### The biaxial strain in the (001) plane at which Mg2Zn3O5 (Imm2) attains a given mean nearest-neighbour distance

At what biaxial strain in the (001) plane does the mean nearest-neighbour distance of Mg2Zn3O5 (Imm2) come to 1.9635 Å, within 0.0006 Å? This is settled by calculations with rigid-ion Morse in LAMMPS. Runs could be performed at -4.5, -3, -1.5 and 0 % and at no other settings.

Starting at -4.5 %, the result is 1.9553 Å. Since stretching a crystal usually moves its atoms apart and the present value is too low, -3 % is the natural next setting. It yields 1.9597 Å.

A straight line through the last two runs reaches the target at about -1.7 %. The nearest available setting, -1.5 %, gives 1.9637 Å. This falls within the tolerance, which concludes the search.